Using PBEsol in VASP 6.6.1, the band gap of MgZnCd2Se4 (Amm2) is calculated at several values of the strain along [100] under uniaxial stress until it comes to 0.893 eV, within 0.007 eV. Only the following settings can be run: -3.6, -2.4, -1.2 and 0 %.

A first calculation at 0 % gives 0.969 eV. Next run: -2.4 %, which gives 0.889 eV. It was chosen because the first run used a setting at one end of the range and gave too high a value, so all remaining candidates lie on one side. With this, the target 0.893 eV is met within the tolerance. The search is complete. For exactly 0.893 eV, interpolation between the runs suggests a setting of about -2.28 %.